The question here concerns Ta2O5 (Cmmm): what strain along [100] under uniaxial stress brings its effective hole mass to 2.16 mₑ, give or take 0.02 mₑ? Calculations with PBEsol, carried out in CP2K, provide the answer. Runs can be made at 0, +1.5, +3 and +4.5 %, but not at values in between or beyond these.

The search opens with a run at 0 %, and the result is 2.05 mₑ. With the first setting at the end of the range giving a value that is too low, there is only one direction left in which to look. The search therefore continues with +1.5 %, which yields 2.07 mₑ. The last step went the right way but not far enough, so the next run is at +3 %, further on. It gives 2.11 mₑ. A straight line through the last two runs reaches the target at about +4.9 %. The nearest available setting is +4.5 %, and there the result is 2.19 mₑ. No available setting reaches the target. The two neighbouring settings +3 % and +4.5 % bracket 2.16 mₑ, yet both results miss it by more than the tolerance. Of these, +4.5 % comes closest with 2.19 mₑ, and a linear interpolation places the target at about +3.9 %.